Identifying a crystal with the target ionisation energy among films with (100) faces

Among 12 films with (100) faces, we look for one with an ionisation energy of 5.221 eV within 0.100 eV, calculating candidates one at a time with RPBE in SIESTA. Before the calculations, each structure was relaxed with PBEsol.

Previously calculated band gaps of the candidates are given in the table below.

```json
[
  {"candidate": "Al3As2P(100)", "crystal structure": "I-4m2", "film": "9.9 Å", "band gap (eV)": 0.8},
  {"candidate": "GaInN2(100)", "crystal structure": "Pmn2_1", "film": "5.0 Å", "band gap (eV)": 0.7},
  {"candidate": "Sr2MgB2O6(100)", "crystal structure": "C2/m", "film": "3.9 Å", "band gap (eV)": 3.1},
  {"candidate": "LaCuSeO(100)", "crystal structure": "P4/nmm", "film": "4.0 Å", "band gap (eV)": 1.3},
  {"candidate": "SiO2(100)", "crystal structure": "P2_1", "film": "8.7 Å", "band gap (eV)": 5.5},
  {"candidate": "Ga2O3(100)", "crystal structure": "C2/m", "film": "6.0 Å", "band gap (eV)": 2.3},
  {"candidate": "ZrO2(100)", "crystal structure": "P4_2/nmc", "film": "3.6 Å", "band gap (eV)": 3.5},
  {"candidate": "YSc2InN4(100)", "crystal structure": "I-4m2", "film": "11.5 Å", "band gap (eV)": 1.1},
  {"candidate": "HfTiO4(100)", "crystal structure": "C2/m", "film": "5.0 Å", "band gap (eV)": 2.7},
  {"candidate": "Al2GaN3(100)", "crystal structure": "Cmc2_1", "film": "4.7 Å", "band gap (eV)": 1.9},
  {"candidate": "Nb2O5(100)", "crystal structure": "C2/m", "film": "19.3 Å", "band gap (eV)": 1.1},
  {"candidate": "ZnCdHgTe3(100)", "crystal structure": "Imm2", "film": "6.7 Å", "band gap (eV)": 1.5}
]
```

Previous results for films with (100) faces link a larger band gap mostly to a higher ionisation energy, and the choice is based on this.

We start with ZrO2(100), whose ionisation energy comes out as 5.763 eV. The value exceeds the target, so HfTiO4(100), with a smaller band gap of 2.7 eV, comes next and gives 5.565 eV. A straight line through the last two points gives a band gap of about 1.3 eV. We take LaCuSeO(100), whose band gap of 1.3 eV is nearest among those left, and obtain 3.744 eV. From the last two results, a straight line suggests a band gap of about 2.4 eV. Ga2O3(100), with 2.3 eV, is nearest among the rest and gives 6.879 eV. The straight line through the last two results reaches the target near a band gap of 1.8 eV. The nearest candidate left is Al2GaN3(100) (1.9 eV), with 5.289 eV. The search therefore ends here, with this crystal as the one sought.